Which of 10 crystals of two elements has a density of 5.7 g/cm³, within 0.2 g/cm³? The density is calculated with OFR2 in VASP, one candidate at a time. The candidates and their known mean atomic masses are:

```
candidate         mean atomic mass (u)
InSb (wurtzite)                 118.29
AlSb (rock salt)                 74.37
TaAl3 (I4/mmm)                   65.47
GaN (wurtzite)                   41.87
Ta2Ag3 (I4/mmm)                 137.10
V2C (CdI2 type)                  37.96
NiSi2 (fluorite)                 38.29
ZrPb2 (P2_1/m)                  168.54
ZrTe (NiAs type)                109.41
HfS (NiAs type)                 105.28
```

Earlier results for crystals of two elements show that those with a higher mean atomic mass mostly have a higher density. This trend guided the choice of candidates. For GaN, the first candidate, the density comes out as 6.1 g/cm³. This is too high, so a crystal with a lower mean atomic mass is next: V2C, at 37.96 u. It gives 5.9 g/cm³. This is the crystal that was looked for, and the search ends.